With MACE-MPA-0 in MACE 0.3.16, the volume per atom of 12 crystals that contain arsenic is calculated in turn to find one within 0.400 Å³ of 32.928 Å³.

The candidates and their known mean atomic mass are as follows:

```
candidate	structure	mean atomic mass (u)
Cd2BiAsTe6	P31m	127
In5Sb2As2P	Cm	100
Al3Sb3AsP5	Pmm2	56
AlGaBAs3	C222_1	55
Al4As3P	Amm2	45
BaMnAsP	I4/mmm	75
GaIn2AsP2	Cm	73
Ga3AsP2	C222	58
Ca4BiAsO	I4mm	66
Ca4AsPO	P4/mmm	40
Ga2AsP	R3m	61
AlGa4In3As8	R3m	78
```

Earlier results for crystals that contain arsenic show that those with a higher mean atomic mass mostly have a larger volume per atom. This guides the choice.

1. The first result, for Ca4BiAsO, is 25.545 Å³.
2. The value is too low, so In5Sb2As2P is tried next for its higher mean atomic mass of 100 u. It gives 31.383 Å³.
3. That is too low, so a crystal with a higher mean atomic mass comes next: Cd2BiAsTe6, with 127 u. It gives 32.806 Å³.

This is the crystal that was looked for, and the search ends.